# Selecting from crystals that contain mercury by mean nearest-neighbour distance

Among 12 crystals that contain mercury, one with a mean nearest-neighbour distance of 2.763 Å (tolerance 0.010 Å) is sought. The mean nearest-neighbour distance is calculated candidate by candidate using PET-OMat-S+D3(BJ) in UPET.

Each candidate's mean atomic mass is available beforehand and is given in the table.

| candidate | structure | mean atomic mass (u) |
|---|---|---|
| Zn2BeHgTe4 | P-4m2 | 106 |
| HgS | P6_3mc | 116 |
| Zn2CdHgS4 | Cm | 72 |
| CdHgTeS | P3m1 | 118 |
| MgHgSe2 | Pm | 96 |
| Cd3HgSe3S | R3m | 101 |
| ZnHgO2 | P3m1 | 74 |
| ZnHgTeS | Pmm2 | 106 |
| Hg2SeS | P3m1 | 128 |
| Hg4Te3Se | Cm | 158 |
| Hg4TeS3 | P-4m2 | 128 |
| Hg4SeS3 | Pm | 122 |

The choice is guided by earlier results for crystals that contain mercury: in these, the mean nearest-neighbour distance is mostly larger where the mean atomic mass is higher. The first calculation, for CdHgTeS, gives a mean nearest-neighbour distance of 2.644 Å. As the result is too low, the search moves to a higher mean atomic mass, choosing Hg2SeS (128 u). This gives 2.598 Å. Against expectation, the value for Hg2SeS is further from the target, so the mean atomic mass is only part of the picture. As the result is too low, the search moves to a higher mean atomic mass, choosing Hg4Te3Se (158 u). This gives 2.762 Å. That matches the target of 2.763 Å, and the search stops after three runs.